The task is to find, among 11 crystals that contain zinc, one whose band gap equals 3.3 eV within 0.1 eV. Each candidate is calculated in turn with VASP at the LAK level. Prior to these calculations, all structures were relaxed using r2SCAN. Known values of the mean atomic mass are given for all candidates in the following table.

| candidate | mean atomic mass (u) |
|---|---|
| Mg4Zn3O7 (R3m) | 29 |
| Zn2CdSb2 (P-3m1) | 97 |
| Zn5CdO6 (P3m1) | 45 |
| Sc2ZnGeO6 (P4/mmm) | 32 |
| ZnSnP2 (I-42d) | 62 |
| ZnBi2 (I4/mmm) | 161 |
| ZnO (rock salt) | 41 |
| Mg5ZnO6 (Cmmm) | 24 |
| ZnSnSbP (Cc) | 84 |
| ZnSbAsO (P4/nmm) | 70 |
| Zn2Cd4Se5S (P3m1) | 84 |

For crystals that contain zinc, a smaller band gap has mostly been found together with a higher mean atomic mass in earlier results, and candidates are chosen on this basis.

The search is begun with ZnSbAsO, for which 0.0 eV is obtained.

As the value lies below the target, Mg5ZnO6 is selected, having a lower mean atomic mass of 24 u. It gives 3.9 eV.

By a straight line through the last two points, the target lies near a mean atomic mass of 31 u. Sc2ZnGeO6, with 32 u, comes closest and gives 0.0 eV.

Too low a value calls for a lower mean atomic mass, and Mg4Zn3O7, with 29 u, is calculated next, yielding 3.3 eV.

The crystal looked for is thus identified, its result matching the target of 3.3 eV.